The target is a lattice parameter c of 17.836 Å for WS2 (R3m), within 0.030 Å, and the variable to adjust is the share of S replaced by Se. Each run was a calculation with GFN1-xTB in tblite. Only a fixed set of settings was available for the calculations, namely 0, 25, 50 and 75 %, so the answer has to be one of these.

A first run was made at 0 %, and the result is 17.199 Å.
The first run used the setting at one end of the available range, and the value it gave was too low. This meant that only the settings on one side of it were left to try, so the next run used 25 %, which gave 17.339 Å.
Moving in the same direction but further, to 50 %, gives 17.628 Å.
A linear estimate based on the last two runs gives about 68 %. The nearest available setting is 75 %, and there the result is 17.843 Å.
This is within the tolerance, so the search ended here.